Here the search runs over 11 films that contain indium. The aim is a surface energy of 0.22 J/m², within 0.04 J/m², and each candidate is calculated separately with PBEsol in VASP 6.6.1.

The table below lists the mean nearest-neighbour distance of each candidate, as known from earlier calculations.

\begin{tabular}{lrrr}
\hline
candidate & crystal structure & film & mean nearest-neighbour distance (Å) \\
\hline
AlInBSb3(010) & Cm & 8.3 Å & 2.42 \\
GaInAsN(11-20) & P3m1 & 5.6 Å & 2.07 \\
ScInCu2O4(010) & C2/m & 4.9 Å & 1.87 \\
Al4InP5(11-20) & R3m & 7.8 Å & 2.35 \\
TaInO4(001) & P2/c & 10.3 Å & 1.94 \\
GaIn3Bi4(001) & I-42m & 4.9 Å & 2.98 \\
InBi(10-10) & NiAs type & 7.2 Å & 3.09 \\
AlIn2P3(10-10) & P-3m1 & 6.5 Å & 2.53 \\
Zr2InNi2(100) & P4/mbm & 10.7 Å & 2.58 \\
Ga2In3As2P3(11-20) & R3m & 4.1 Å & 2.41 \\
InAg(11-20) & WC type & 4.8 Å & 2.79 \\
\hline
\end{tabular}

In earlier results for films that contain indium, the crystals whose mean nearest-neighbour distance is larger mostly have a surface energy that is lower. This trend guides the choice. The search starts with GaInAsN(11-20). Its surface energy is 0.70 J/m². To bring the value down, we move to a larger mean nearest-neighbour distance and take AlInBSb3(010), at 2.42 Å. The calculation gives 0.51 J/m². Joining the last two results by a straight line, we expect the target at a mean nearest-neighbour distance of about 2.95 Å. Among those left, GaIn3Bi4(001) (2.98 Å) is nearest and gives 0.31 J/m². Too high. Following the rule of thumb, we choose InBi(10-10), whose mean nearest-neighbour distance of 3.09 Å is larger, and find 0.23 J/m². The result meets the target of 0.22 J/m² within the tolerance, and this crystal is the one sought.